Which biaxial strain in the (11-20) plane gives Mg2GeSnO6 (R3) an in-plane stress of -7.0 GPa? A result within 0.7 GPa counts as a hit. Runs are made with MACE-MPA-0 in MACE. The runs are limited to -2, -1, +1 and +2 %.

We start at -1 %. The result is -3.4 GPa.

The last result was too high. The next step follows from the fact that more stretching needs more tensile stress. We therefore try -2 %. The run gives -7.0 GPa.

At -2 %, the result is -7.0 GPa. This lies within the tolerance. The search ends after two runs.